The aim is to find the biaxial strain in the (001) plane at which TaMo (Cmmm) has a mean nearest-neighbour distance of 2.768 Å, to within 0.001 Å. Each run uses PBE in GPAW. Results can be obtained at -0.8, 0, +0.8 and +1.6 %, but not at intermediate settings.

At 0 %, the starting point, the result is 2.761 Å. Since the value is too low and one run cannot indicate the direction, +1.6 % is tried next and gives 2.749 Å. A straight line through the last two runs reaches the target at about -0.93 %. The nearest available setting is -0.8 %, which gives 2.768 Å. The search ends here, after three runs. The result is within the tolerance.